A Young's modulus of 191 GPa, to within 5 GPa, is wanted from among 11 crystals that contain lead. The Young's modulus is worked out in SevenNet with SevenNet-0, one crystal at a time.

From earlier calculations, the candidates have the following values of mean nearest-neighbour distance.

```
candidate,mean nearest-neighbour distance (Å)
Nb6GaPb (Pm-3),2.647
Sr2ZrPbO6 (P4mm),2.209
CaNi4Si2Pb (P-6m2),2.479
SnPb6Se7 (R-3),3.084
CsNaPb2F6 (R3),2.496
SrHf2PbO6 (Amm2),2.168
TiPbSeO2 (P4/mmm),2.281
Sc4HgPb (P-6m2),2.993
Ti2Pb2P3F3 (Pmmm),2.340
Zr6SnPbO8F12 (F-43m),2.210
CdPbSeS (R3m),2.869
```

Earlier results for crystals that contain lead show that those with a larger mean nearest-neighbour distance mostly have a lower Young's modulus. This guides the choice here, though the rule is drawn from crystals that contain lead only. First candidate: CaNi4Si2Pb. It gives 76 GPa. Below the target, so the search moves to a smaller mean nearest-neighbour distance. SrHf2PbO6, with 2.168 Å, gives 189 GPa. This is the crystal that was looked for, so the search ends here.